# Adjusting biaxial strain in the (110) plane to reach a target band gap in BaZrO3 (cubic perovskite)

For BaZrO3 (cubic perovskite), the biaxial strain in the (110) plane is varied until the band gap comes to 4.202 eV within 0.020 eV, with each run calculated by G0W0@PBE in ABINIT. Before these calculations, all structures were relaxed with PBE. The available settings are 0, +0.8, +1.6 and +2.4 %, and runs at settings in between are not possible.

The first run, at 0 %, gives 4.508 eV. Starting from an end setting gave a result that is too high. The search therefore proceeds in the one direction left open, to +0.8 %, where the result is 4.413 eV. Using a straight line through the two latest results gives about +2.58 %, and the run at +2.4 %, the nearest setting, gives 4.201 eV. Here the result falls within the tolerance around the target 4.202 eV, and the search ends.